# Target density of WN (WC type) and the biaxial strain in the (0001) plane that yields it

For WN (WC type), we vary the biaxial strain in the (0001) plane until the density matches 15.972 g/cm³ within 0.030 g/cm³. All runs use PBE in SIESTA. The available settings are limited to -1.6, -0.8, 0, +0.8 and +1.6 %.

A first run at 0 % gives a value of 15.793 g/cm³.

We know that stretching a crystal usually lowers its density. As the present value is too low, the search continues with −0.8 % and obtains 15.969 g/cm³. The result meets the target of 15.972 g/cm³ within the tolerance, so the search stops after two runs.